### Which biaxial strain in the (001) plane brings GaAlP2 (P-4m2) to the desired in-plane stress

The question was at which biaxial strain in the (001) plane the in-plane stress of GaAlP2 (P-4m2) comes to 1.8 GPa, within 0.2 GPa. I answered it by calculations with WC in SIESTA. Runs are possible only at the following settings: -2, -1, +1 and +2 %.

I began at +1 %, which gave 1.3 GPa. It is known that more stretching needs more tensile stress. As the value was too low, the next run used +2 %, and the result was 2.5 GPa. The search ends without a suitable setting. Between the neighbouring settings +1 % and +2 %, the results enclose 1.8 GPa, yet both fall outside the tolerance. The nearest is +1 %, at 1.3 GPa, and linear interpolation places the target at roughly +1.4 %.